We want the pressure at which Ti2CN (P4/mmm) has a mean nearest-neighbour distance of 2.1524 Å, to within 0.0009 Å. The runs below use LAK in VASP. Only the settings 0, 2, 4, 6 and 8 GPa can be used here, so any value in between has to be judged from these runs.

At 0 GPa, the result is 2.1575 Å. At this point the result is too high. It is known that pressure usually brings the atoms closer together. Following that, the next run uses 4 GPa, and the value there is 2.1482 Å.

Drawing a straight line through the last two results, the target falls at about 2.2 GPa. The nearest setting we can use is 2 GPa. It gives 2.1528 Å. This falls inside the tolerance, so no further runs are needed. In total the search took three runs.

All of the runs discussed so far are summarised below, in the order in which they were performed.

```
pressure (GPa),mean nearest-neighbour distance (Å)
0,2.1575
4,2.1482
2,2.1528
```